HgPd (P4/mmm): finding the biaxial strain in the (001) plane that gives a chosen density of states near the Fermi level

We seek the biaxial strain in the (001) plane at which the density of states near the Fermi level of HgPd (P4/mmm) comes to 0.42 states/eV per atom, within 0.01 states/eV per atom. Each run is a calculation with PBE in Elk 10.4.9. The settings open to calculation are 0, +1.5, +3 and +4.5 %.

The first run, at 0 %, gives 0.28 states/eV per atom. With the first run at the edge of the range and its value too low, one side of the range is closed. The next run is at +1.5 %. Its value is 0.34 states/eV per atom.

A straight line through the last two runs reaches the target at about +3.5 %. The nearest available setting is +3 %, and it gives 0.42 states/eV per atom. The result falls within the tolerance around the target. The search is complete after three runs.

The runs discussed so far are summarised in the table below, in the sequence in which they were performed.

| strain (%) | DOS within 0.2 eV of the Fermi level (states/eV per atom) |
|---|---|
| 0 | 0.28 |
| 1.5 | 0.34 |
| 3 | 0.42 |